Here the question is at what share of As replaced by P the lattice parameter c of B2SbAs (P-4m2) comes to 4.9716 Å within 0.0050 Å, and it is answered by PBEsol calculations run in VASP 6.6.1. At 0, 25, 50, 75 and 100 %, and at no other setting, runs could be performed.

The first run, at 0 %, gives 5.0273 Å. Here the opening run sat at a limit of the range and came out too high. The search therefore turns to the remaining side, where 25 % gives 4.9994 Å. Joining the last two runs by a straight line gives an estimate of about 50 %, and the closest setting that can be used, 50 %, gives 4.9708 Å. This meets the target: at 50 % the value is 4.9708 Å, after three runs in total.